Which of 10 crystals of three elements has a bulk modulus of 84 GPa, within 7 GPa? To find out, the bulk modulus is calculated with MACE-MPA-0+D3(BJ) in MACE for one candidate at a time. We begin from the volume per atom of the candidates, taken from earlier calculations and given in the table that follows.

| candidate | volume per atom (Å³) |
|---|---|
| Ti3VO8 (Cm) | 12.031 |
| Ga5AsP4 (R3m) | 20.739 |
| YSc2N3 (P-3m1) | 12.315 |
| SiGe5N8 (I-4) | 11.219 |
| LuGa3O6 (R3) | 10.637 |
| CaBeO4 (P2_1/c) | 9.645 |
| MgZnBr4 (P2/m) | 25.430 |
| Cs2GeI6 (Fm-3m) | 41.542 |
| In4Te3S (Pm) | 33.377 |
| In8As7P (I-42m) | 28.327 |

To guide the choice, we rely on earlier results for crystals of three elements: in these, a larger volume per atom is mostly found together with a lower bulk modulus.

For SiGe5N8, the first candidate, the calculation yields 196 GPa. Since the value is too high, we choose In8As7P, which has a larger volume per atom of 28.327 Å³. The calculation yields 60 GPa. The linear estimate from the last two results is a volume per atom of about 25.308 Å³. Among the remaining crystals, MgZnBr4, with 25.430 Å³, is nearest, and its value is 24 GPa. With MgZnBr4 the value moves away from the target, which shows that the volume per atom is not the only factor. We carry on with the search. Since the value is too low, we choose YSc2N3, which has a smaller volume per atom of 12.315 Å³. The calculation yields 189 GPa. Drawing a straight line through the last two results, we expect the target near a volume per atom of 20.661 Å³. The closest remaining candidate is Ga5AsP4 (20.739 Å³), which yields 83 GPa. This value lies within the tolerance of the target, so this crystal is the one we were looking for.